Which of 10 crystals of four elements has a band gap of 0.63 eV, within 0.07 eV? To find out, I calculated the band gap for one candidate at a time. I used LDA in SIESTA. The crystal structures had been relaxed with PBEsol before these calculations.

The following table gives the mean atomic mass of each candidate, which is already known.

| candidate | mean atomic mass (u) |
|---|---|
| Co2Pd2IrSi5 (P4mm) | 66 |
| SrAl2SnO6 (R32) | 36 |
| CaZrMn2Co2 (Imm2) | 60 |
| In2NiCu2Au (P3m1) | 102 |
| Ti3TaCN3 (P-6m2) | 47 |
| Al2GaIn2N5 (Imm2) | 42 |
| ScAl2InN4 (P4mm) | 34 |
| GaInC3N6 (R3c) | 28 |
| Li3AgH8N4 (I-4) | 12 |
| MgZn2CdO4 (P3m1) | 41 |

We use a trend to guide the search. For crystals of four elements, earlier results link a higher mean atomic mass to a smaller band gap in most cases.

1. The first candidate is GaInC3N6. Its band gap comes out as 1.93 eV.
2. The last result is above the target. So I looked for a higher mean atomic mass. Co2Pd2IrSi5 has a mean atomic mass of 66 u and gives 0.00 eV.
3. I drew a straight line through the last two results. It meets the target at a mean atomic mass of roughly 54 u. CaZrMn2Co2 is nearest to this, with 60 u, and gives 0.00 eV.
4. This is too low. The next choice is SrAl2SnO6, which has a lower mean atomic mass of 36 u. Its result is 0.67 eV.

The target of 0.63 eV is met within the tolerance. The search over crystals took four runs.